**Locating the pressure at which Pt (fcc) attains a target linear thermal expansion coefficient at 300 K**

Using UPET 0.3.1 at the PET-OMAD-S level, we search for the pressure at which Pt (fcc) attains a linear thermal expansion coefficient at 300 K of 9.2 ×10⁻⁶/K, to within 0.1 ×10⁻⁶/K. No settings other than 0, 2.5, 5 and 10 GPa were included in the calculations.

A first run is performed at 5 GPa and gives 8.8 ×10⁻⁶/K. The value is too low. Since one run alone does not show which way to proceed, a further run is made at 10 GPa, which yields 8.0 ×10⁻⁶/K. A linear estimate from the two latest runs gives approximately 2.5 GPa. Running at the nearest available setting, 2.5 GPa, yields 9.2 ×10⁻⁶/K. The result agrees with 9.2 ×10⁻⁶/K to within the tolerance, so the search ends here, after three runs in total.